## Finding the biaxial strain in the (001) plane that gives CeCo2Si2 (I4/mmm) a wanted mean nearest-neighbour distance

We want the mean nearest-neighbour distance of CeCo2Si2 (I4/mmm) to come to 2.3929 Å, within 0.0020 Å, by changing the biaxial strain in the (001) plane. Calculations with PBEsol in the unnamed plane-wave code show when it does. Only the settings -2, -1, 0, +1 and +2 % are available for runs.

The first run, at 0 %, gives 2.4161 Å.

Because stretching a crystal usually moves its atoms apart, a value that is too high points to -1 %. That run gives 2.4046 Å.

Draw a straight line through the last two results: it hits the target near -2.0 %. The nearest setting we can use is -2 %, and it gives 2.3930 Å.

The result is within the tolerance, so no more runs are needed. The search took three runs.